Runs with PBEsol in VASP 6.6.1 are used to find the pressure at which LaNi2Sn2 (I4/mmm) reaches a mean nearest-neighbour distance of 2.6758 Å. A deviation of up to 0.0030 Å is accepted. Calculations are available only at 0, 2, 4 and 8 GPa.

The search starts at 8 GPa. The result is 2.6230 Å. A result that is too low calls for a change of setting. The change is chosen because pressure usually brings the atoms closer together. 4 GPa is taken next. It yields 2.6478 Å.

By a straight line through the last two results, the target lies at about −0.5 GPa. Of the available settings, 0 GPa is nearest. It yields 2.6767 Å. The tolerance is met. The search took three runs in total.